Runs at different values of the strain along [001] under uniaxial stress were performed with LDA in VASP in order to bring the uniaxial stress of AlGa2InAs4 (Cm) to -0.876 GPa, within 0.200 GPa. The settings accessible to the calculations are restricted to -1.5, -0.75, +0.75 and +1.5 %.

A first run at +0.75 % gives 0.769 GPa. Because more stretching needs more tensile stress, and the current value is too high, the search was moved to -0.75 %. There, -0.778 GPa was obtained. The result therefore agrees with the target of -0.876 GPa within the tolerance, so no further runs were made. In total, two runs were required.